Among 10 carbon interstitials in crystals that contain nitrogen, we looked for one with a defect formation energy of 4.039 eV, within 0.200 eV. The defect formation energy was calculated with MACE-MPA-0 in MACE, candidate by candidate.

The table shows the maximum shift of a host atom of the candidates, as found in earlier calculations.

| candidate | crystal structure | defect | max. shift of a host atom (Å) |
|---|---|---|---|
| TaNb2N3 | P-6m2 | C interstitial, cell of 25 atoms | 0.9 |
| Ti5NbN6 | C2/m | C interstitial, cell of 37 atoms | 0.9 |
| Ti3NbN4 | P4/mmm | C interstitial, cell of 33 atoms | 0.8 |
| TaWMoN3 | P3m1 | C interstitial, cell of 25 atoms | 0.6 |
| Nb6CN2 | P-3m1 | C interstitial, cell of 37 atoms | 0.2 |
| Ti2AlN | P6_3/mmc | C interstitial, cell of 33 atoms | 0.1 |
| VFe2N3 | P3m1 | C interstitial, cell of 25 atoms | 0.7 |
| ZrNbCN | P4/mmm | C interstitial, cell of 33 atoms | 0.3 |
| Zr3CN | R-3 | C interstitial, cell of 31 atoms | 0.1 |
| InN | wurtzite | C interstitial, cell of 37 atoms | 0.8 |

The choice followed earlier results for carbon interstitials in crystals that contain nitrogen. In these, the defect formation energy was mostly higher where the maximum shift of a host atom was larger. The first candidate was the C interstitial in TaWMoN3. Its defect formation energy came out as 4.306 eV. That was too high. So a crystal with a smaller maximum shift of a host atom came next: the C interstitial in ZrNbCN, with 0.3 Å. It gave 4.277 eV. Above the target. A crystal with a smaller maximum shift of a host atom was needed. We took the C interstitial in Nb6CN2 (0.2 Å), which gave -0.630 eV. The target window for maximum shift of a host atom was set at 0.2 Å to 0.3 Å. It followed from the earlier results and the rule that guided the search. No candidate left untried had a maximum shift of a host atom inside it. The nearest value was the C interstitial in ZrNbCN's, 4.277 eV. The search ended there.